Suppose we need the volume per atom of CdPb5Te6 (C2/m) to be 34.396 Å³, within 0.020 Å³. We find the strain along [010] under uniaxial stress that achieves this by calculating with PET-MAD-S 1.6 in UPET at one setting after another. Only a fixed set of settings is available for the runs, namely 0, +1.5, +3 and +4.5 %.

A first run at +3 % returns 34.215 Å³. The result so far is too low. Since stretching a crystal usually gives it more volume, the next setting should lie on the side that corrects this, so we ran +4.5 %, which gave 34.385 Å³. This meets the target within the tolerance, and the search stops here. All together, two runs were made.